Determination of the thickness of a film with (100) faces at which MgSiO3 (C2/m) attains a specified minimum direct gap

The minimum direct gap of MgSiO3 (C2/m) is to be brought to 2.84 eV, within 0.02 eV, by adjusting the thickness of a film with (100) faces. Each run is a PBE calculation in VASP 6.6.1. Results can be obtained at 5.2, 10.4, 15.6 and 20.8 Å and at no other setting.

The first calculation, at 15.6 Å, yields 3.17 eV.

With the value too high and only one run available, the direction is unknown, and a second run at 5.2 Å returns 2.83 eV. This falls within the tolerance of the target, so the search ends.